We searched for the biaxial strain in the (100) plane that brought the maximum zone-centre phonon frequency without LO shift of HfTiNi2Sn2 (Pmn2_1) to 225.4 cm⁻¹, within 2.0 cm⁻¹, using PBE calculations in the unnamed code. The available settings were 0, +1.5, +3 and +4.5 %, and no runs were made at other values.

We started at 0 %, which gave 256.7 cm⁻¹. The opening run sat at one end of the range of settings, and its result was too high. That left settings on one side only, and the run at +1.5 % that followed gave 244.1 cm⁻¹.

The result improved but still missed the target, so the search moved further, to +3 %, giving 234.1 cm⁻¹. From the last two runs, a linear estimate placed the target near +4.3 %. We used the closest available setting, +4.5 %, and obtained 226.7 cm⁻¹. This was within the tolerance, and the search ended there.